We want the density of CdS (zinc blende) to come to 4.296 g/cm³, within 0.100 g/cm³, by changing the share of Cd replaced by Mg. Calculations with HSE06 in the unnamed code show when it does. Only the settings 0, 16.7, 66.7, 83.3 and 100 % are available for runs.

Start with 66.7 %: the result is 3.021 g/cm³. That is too low, and one run does not show which way to go, so we try 16.7 %. It gives 4.312 g/cm³. That is close enough to 4.296 g/cm³, so we stop.